For Ba2TaBiO6 (C2/m), the aim is to find the pressure at which the shortest interatomic distance comes to 1.989 Å, within 0.001 Å, using PBEsol calculations in the unnamed code. Within this work, runs are possible at -2, -1, 0, 0.3, 0.7, 1.5, 3, 7.5 and 10 GPa and at no other settings.

With 0 GPa as the first setting, the result is 1.994 Å. It is known that pressure usually brings the atoms closer together. With the present value too high, the next run therefore uses 1.5 GPa, which yields 1.989 Å. Here the tolerance is met, and the search stops after two runs in total.